Calculations with r2SCAN, performed in VASP, are used to locate the biaxial strain in the (0001) plane at which Cs2LiInCl6 (R-3m) has a strain normal to the plane of -0.80 %, within 0.08 %. Calculations are available only at the following settings: -1.6, -0.8, +0.8 and +1.6 %.

The first run, at -0.8 %, gives 0.36 %.

It is well established that a crystal that is stretched in a plane usually gets thinner across it. As the current result was too high, the setting +1.6 % was the sensible next choice, and it returned -0.79 %. This meets the target within the tolerance, and two runs were needed in all.